For K6ZnTe4 (P6_3mc), the biaxial strain in the (0001) plane that gives an effective hole mass of 0.78 mₑ, within 0.01 mₑ, is sought with PBE calculations in VASP 6.6.1. The search is limited to runs at -2, -1, 0, +1 and +2 %.

A first calculation at -1 % yields 0.84 mₑ. One run cannot tell which way lowers the value. A run at 0 % gives 0.78 mₑ. The result lies within tolerance, and the search is complete after two runs.